Sought here is the pressure at which Ge (P6_3/mmc) attains a maximum zone-centre phonon frequency without LO shift of 309 cm⁻¹, within 1 cm⁻¹, as calculated with AM05 in VASP 6.6.1. At present, runs can be set up at 0, 1.5, 3 and 4.5 GPa only.

Starting at 0 GPa, the calculation yields 291 cm⁻¹. Because the opening run already used the outermost setting and came out too low, the search could move in one direction only. The next run used 3 GPa, with the result 303 cm⁻¹. From a linear estimate through the last two runs, the target lies at about 4.5 GPa. The closest setting, 4.5 GPa, gives 309 cm⁻¹. That is close enough to 309 cm⁻¹, so the search stops after three runs.

All runs described above are listed below in the order in which they were made.

```json
[
  {"pressure (GPa)": 0, "max. phonon at Γ, no LO shift (cm⁻¹)": 291},
  {"pressure (GPa)": 3, "max. phonon at Γ, no LO shift (cm⁻¹)": 303},
  {"pressure (GPa)": 4.5, "max. phonon at Γ, no LO shift (cm⁻¹)": 309}
]
```